It was to be determined which of 12 crystals that contain copper has a density of 15.7 g/cm³ within 0.4 g/cm³. Candidates were calculated one after the other using the unnamed plane-wave code at the LDA level.

The following table lists the candidates together with their known mean atomic mass.

```
candidate,mean atomic mass (u)
AlCu3 (Pmmn),54.4
ScInCu4 (F-43m),69.0
AlCu (rock salt),45.3
AlCu3 (Fm-3m),54.4
ZnCu (CsCl type),64.5
CuAu (P4/mmm),130.3
CuAu3 (Cu3Au type),163.6
AlCu (P-1),45.3
Al3Cu (P4/mmm),36.1
CuO (Cc),39.8
Cu3Sn (Pmmn),77.3
GaCuSe2 (chalcopyrite),72.8
```

For crystals that contain copper, it was found earlier that the density is mostly higher where the mean atomic mass is higher. This trend is used in selecting candidates.

1. A first calculation for Cu3Sn gave 9.6 g/cm³.
2. Since the last result was too low, a candidate with a higher mean atomic mass was taken. For CuAu (130.3 u), 15.7 g/cm³ was obtained.

The target of 15.7 g/cm³ is thus met within the tolerance, and the search is concluded after two runs.